## Finding the pressure at which Sr2ZrSnO6 (P4/mmm) reaches a target band gap

The aim is to find the pressure at which Sr2ZrSnO6 (P4/mmm) has a band gap of 3.920 eV, within 0.040 eV. Each run is a PBEsol calculation in GPAW. The choice of setting is restricted to 0, 3, 6, 9 and 12 GPa.

A first calculation at 9 GPa yields 4.261 eV. This is above the target. One run does not show which way to go, so a second run is made at 12 GPa. It gives 4.424 eV. A straight line through the last two runs reaches the target at about 2.7 GPa. The nearest available setting is 3 GPa, which gives 3.907 eV. That meets the target of 3.920 eV. Search complete.